# The strain along [010] under uniaxial stress at which Mg4TeS3 (Pm) attains a given band gap

The task is to find the strain along [010] under uniaxial stress that brings the band gap of Mg4TeS3 (Pm) to 2.614 eV, within 0.008 eV, with SCAN calculations in VASP 6.6.1. The calculations start from structures relaxed earlier with r2SCAN. No settings other than 0, +0.75, +1.5 and +2.25 % were accessible to the calculations.

At +2.25 %, the first run yields 2.772 eV. The value from the first run, made at an extreme setting, exceeds the target. With the search thus confined to one side, +1.5 % follows and gives 2.723 eV. By a linear estimate from the last two runs, the target lies at about -0.17 %. The nearest setting, 0 %, yields 2.613 eV. The search thus ends after three runs, the target of 2.614 eV being met within the tolerance.